The aim here is to find the share of Cd replaced by Zn at which Cd5Se2S3 (Cm) has a lattice parameter b of 3.9373 Å, within 0.0200 Å, using PBE calculations in the unnamed plane-wave code. Only the settings 0, 40, 60, 80 and 100 % are available for runs in this workflow.

We start at 80 %, which gives 3.9895 Å. Since the value is too high and one run gives no sense of direction, 40 % is tried next. The result is 4.1133 Å.

A linear estimate from the last two results puts the target at roughly 97 %, so the next run is at 100 %. It gives 3.9307 Å. As this falls within the tolerance, the search is complete after three runs.